### InAg3 (Cu3Au type): finding the pressure for a given density

Find the pressure that brings the density of InAg3 (Cu3Au type) to 10.8 g/cm³ within 0.1 g/cm³. Calculations use r2SCAN+D3(BJ) in VASP. The runs are restricted to 0, 2.5, 5 and 7.5 GPa, and no other settings are available.

A first calculation at 2.5 GPa yields 10.4 g/cm³.

The value so far is too low. Since pressure raises the density, the next setting to try is 5 GPa, which gives 10.6 g/cm³.

A linear estimate from the last two runs puts the target near 7.5 GPa. We take the closest setting, 7.5 GPa, and obtain 10.8 g/cm³.

That lies within the tolerance, and the search is complete after three runs.